Locating the biaxial strain in the (111) plane at which C (diamond) reached the desired density

In this section, the biaxial strain in the (111) plane was sought at which the density of C (diamond) reached 3.70 g/cm³ to within 0.02 g/cm³. The runs were made with r2SCAN in VASP 6.6.1. Calculations could be performed at -2.4, -1.2, 0, +1.2 and +2.4 %, and at these settings alone.

The search began at +1.2 %, where the value came out at 3.45 g/cm³.

Because stretching a crystal usually lowers its density, and the value up to this point was too low, -1.2 % was taken as the next setting. It yielded 3.61 g/cm³.

A linear estimate from the last two runs placed the target near -2.6 %. The run was made at the nearest available setting, -2.4 %, and gave 3.69 g/cm³.

It fell within the tolerance, so the search stopped at this point.